**Searching crystals of two elements for a crystal with a chosen c-axis phonon-limited resistivity at 300 K**

Calculations with PBEsol in the unnamed plane-wave code, one candidate at a time, are used to find which of 11 crystals of two elements has a c-axis phonon-limited resistivity at 300 K of 11.1 μΩ cm, allowing 1.0 μΩ cm.

Earlier calculations already provide the Drude plasma energy of each candidate, listed in the table below.

```
candidate  structure  Drude plasma energy (eV)
PtRu5          P-6m2                     7.232
Cu2Ag         I4/mmm                     8.545
GaAg         WC type                     7.689
AuPt3         I4/mmm                     5.941
Ru3Si2         P-3m1                     6.312
AlCu5          P-62m                     7.905
TaNi3         I4/mmm                     4.283
PdSn       NiAs type                     7.318
Hf2Al         I4/mcm                     3.676
PtRh          P4/nmm                     7.567
Ta2Nb      CdI2 type                     7.174
```

Earlier results for crystals of two elements offer a useful guide: among them, a higher Drude plasma energy mostly goes with a lower c-axis phonon-limited resistivity at 300 K. That pattern shapes the choice of which candidate to try.

The search starts with Ta2Nb, which gives 18.9 μΩ cm. Being too high, the result points towards a higher Drude plasma energy, so Cu2Ag is tried next. Its Drude plasma energy is 8.545 eV, and it yields 2.4 μΩ cm. A straight line through the last two results puts the target at a Drude plasma energy of about 7.822 eV. Of the crystals left, AlCu5 comes closest with 7.905 eV, and it gives 3.0 μΩ cm. The result falls short, which calls for a crystal with a lower Drude plasma energy. The choice falls on PdSn, at 7.318 eV, and the calculation gives 17.6 μΩ cm. Drawing a straight line through the two latest results suggests a Drude plasma energy of roughly 7.579 eV. The nearest remaining candidate is PtRh, at 7.567 eV, which yields 8.9 μΩ cm. The search closes here with nothing found. The results so far, read together with the rule that guided each choice, place the wanted Drude plasma energy between 7.318 eV and 7.567 eV. No candidate left to try lies in that range, and the closest any result came was PtRh's 8.9 μΩ cm.